For MoO3 (Pnma), the biaxial strain in the (010) plane is varied until the density comes within 0.010 g/cm³ of 4.659 g/cm³. All runs use r2SCAN+rVV10 in VASP. Runs are available only at 0, +0.8, +1.6 and +2.4 %.

The first calculation is done at 0 %. It gives 4.856 g/cm³. So far the result is too high. Since stretching a crystal usually lowers its density, the search moves to +0.8 %. The value there is 4.792 g/cm³. A linear estimate from the last two runs puts the target near +2.46 %. The run is made at +2.4 %, the closest available setting. The result is 4.665 g/cm³. That is within the allowed distance from 4.659 g/cm³. The search is complete.